## Screening of crystals of four elements for a target effective electron mass

The search covers 14 crystals of four elements, with the aim of finding an effective electron mass of 0.129 mₑ (tolerance 0.030 mₑ). Candidates were calculated one after another with r2SCAN in VASP. Earlier calculations give the following values of the band gap for the candidates.

```
candidate	structure	band gap (eV)
CdCu2GeS4	Aem2	0.5
Al2GaIn3N6	Cm	1.3
TaNbAg2O6	C2	1.9
Ga3In2B3N8	Pm	0.7
Ga2In4As5P	Cm	0.4
Zr2SnPbO6	Pmm2	1.9
YSc2GaN4	Cmmm	0.9
Zn5CdW2N8	P1	2.6
GaInAg2Se4	P222_1	0.6
In2CdSiAs4	I-42m	0.6
Zn2SiGeP4	Pc	1.3
Ta2PbBi2O9	I4/mmm	2.2
Y3Sc2InN6	Cm	0.9
Ba3CaTa2O9	P6_3/mmc	4.2
```

Within crystals of four elements, earlier results link a larger band gap to a larger effective electron mass in most cases. The candidates were chosen on this basis.

First, TaNbAg2O6 was calculated. The result is 0.815 mₑ. The result is too high. The next candidate, CdCu2GeS4, has a smaller band gap (0.5 eV) and gives 0.133 mₑ. With this result within the tolerance, the search is complete. It required two runs.